This search targets a strain normal to the plane of −0.3 %, within 0.1 %, for CoNi3Pt2Si6 (P4mm), varying the biaxial strain in the (001) plane. All runs use PBEsol in CP2K. Calculations are available only at the following settings: -1, -0.5, +0.5 and +1 %.

The search starts at −1 %, with a result of 0.7 %. It is known that a crystal that is stretched in a plane usually gets thinner across it. As the value was too high, the search moved to −0.5 %, and the result was 0.3 %. Linear estimation from the last two runs places the target near +0.25 %. The closest available setting, +0.5 %, gives −0.3 %. This meets the target within the tolerance. In total, three runs were needed.